At which pressure does the volume per atom of BP (wurtzite) reach 11.79 Å³, within 0.03 Å³? We answer this with calculations using GFN1-xTB in tblite. Runs are available at 0, 2, 4 and 8 GPa and at no other settings.

Starting at 0 GPa, the calculation returns 11.98 Å³. Our current value is too high. Because pressure lowers the volume per atom, the next run uses 4 GPa, and the result is 11.71 Å³.

The straight line through our last two points crosses the target near 2.8 GPa. Running at 2 GPa, the closest setting, gives 11.84 Å³. No setting reaches the target within the tolerance. The target of 11.79 Å³ lies between the results for the neighbouring settings 2 GPa and 4 GPa, but neither result is close enough. The closest is 2 GPa, with 11.84 Å³. A straight line between the two results reaches the target at about 2.8 GPa.